**Searching among crystals of space group R-3m for a chosen density**

The question is which of 11 crystals of space group R-3m has a density of 5.80 g/cm³, to within 0.10 g/cm³. Candidates are calculated one after the other with PET-MAD-S 1.6 in UPET.

The following table gives the known mean atomic mass of each candidate.

| candidate | mean atomic mass (u) |
|---|---|
| Sc4AlN5 | 27.7 |
| Sc4InN5 | 36.5 |
| MgHgTe2 | 120.0 |
| YOF | 41.3 |
| SrGaCu2 | 71.1 |
| TiIn | 81.3 |
| Sr2IN | 79.0 |
| CaMgS2 | 32.1 |
| Sc4GaN5 | 32.0 |
| GeSnSe2 | 87.3 |
| Sr2HN | 47.6 |

Among crystals of space group R-3m, the mean atomic mass and the density mostly rise together, according to earlier results. The search uses this relation.

The first candidate is Sc4GaN5. Its density comes out as 4.88 g/cm³.

Too low a value calls for a higher mean atomic mass. The candidate Sr2HN, with 47.6 u, is calculated next and gives 3.99 g/cm³.

With Sr2HN, the value moved away from the target instead of toward it. The mean atomic mass does not account for everything. The search is continued. Since the result is too low, a candidate with a higher mean atomic mass is chosen. GeSnSe2 has a mean atomic mass of 87.3 u and gives 5.83 g/cm³.

This crystal meets the target of 5.80 g/cm³ within the tolerance. Three runs were needed in total.